Using VASP and SG4, the Debye temperature of 10 crystals that contain arsenic is calculated candidate by candidate until one reaches 320.63 K within 8.00 K.

The mean atomic mass of each candidate is already known and listed below.

```
candidate            mean atomic mass (u)
Al4GaSb2As3 (I-4m2)                    65
In2SbAs (Pmn2_1)                      107
Al4GaAs3P2 (I-4m2)                     46
InAs (zinc blende)                     95
InCdAsTe (R3m)                        107
Ga2In5As7 (R3m)                        88
Al4GaAs3N2 (I-4m2)                     43
In2SbAs (P-4m2)                       107
In2SbAs (Pmm2)                        107
AlTlAsP (R3m)                          84
```

Among crystals that contain arsenic, earlier results show that the Debye temperature is mostly lower where the mean atomic mass is higher. This rule guides the search.

The first candidate is Al4GaAs3N2, whose Debye temperature comes out as 443.08 K. Too high, then. Next is AlTlAsP, whose mean atomic mass of 84 u is higher, and it yields 266.33 K. A straight line through the last two results puts the target at a mean atomic mass of about 71 u. Of the remaining candidates, Al4GaSb2As3 (65 u) comes nearest and gives 318.04 K. Since this crystal meets the target, the search is complete after three runs.